### A wanted Young's modulus and where to find it among crystals with the Heusler structure that contain copper

In this example we search 13 crystals with the Heusler structure that contain copper for a Young's modulus of 118 GPa, allowing 5 GPa, and we calculate the Young's modulus of one candidate at a time with PET-OMat-S in UPET.

Each candidate's formation energy is already available from earlier calculations, and the table below sets these values out.

\begin{tabular}{lr}
\hline
candidate & formation energy (eV/atom) \\
\hline
Al2NiCu & -0.4389 \\
In2CoCu & 0.1492 \\
Al2CoCu & -0.3687 \\
Ti2CuMo & -0.1153 \\
Sc2CuAg & -0.2555 \\
ScInCu2 & -0.3249 \\
CdCu2Pb & 0.2316 \\
CuAgPd2 & -0.0308 \\
Ga2CoCu & -0.1003 \\
CuRh2Sn & -0.3393 \\
TiCu2Ag & -0.0004 \\
Ni2CuSb & -0.0828 \\
Li2InCu & -0.1422 \\
\hline
\end{tabular}

For crystals with the Heusler structure that contain copper, earlier results suggest that the formation energy and the Young's modulus tend to move in opposite directions: a higher formation energy mostly comes with a lower Young's modulus. This helps us choose among the candidates.

For the first candidate, In2CoCu, the Young's modulus comes to 72 GPa.

To raise the result, a candidate with a lower formation energy is selected: CuAgPd2 (-0.0308 eV/atom), giving 71 GPa.

The result for CuAgPd2 moved away from the target, against the rule of thumb, so the formation energy is evidently not all that counts. We nevertheless continue the search. Since the value is too low, the search turns to a lower formation energy, choosing Sc2CuAg (-0.2555 eV/atom). It gives 74 GPa.

As the last result is too low, we pick Al2NiCu, whose formation energy of -0.4389 eV/atom is lower, and find 149 GPa.

A straight line through the last two results puts the target at a formation energy of about -0.3631 eV/atom. Of the crystals left, Al2CoCu comes nearest, with -0.3687 eV/atom, and it gives 161 GPa.

Contrary to the rule of thumb, Al2CoCu took us further from the target, which shows that the formation energy does not decide everything. The search goes on. As the last result is too high, we pick ScInCu2, whose formation energy of -0.3249 eV/atom is higher, and find 119 GPa.

Since this is within the tolerance of the target, this crystal is the one we were looking for.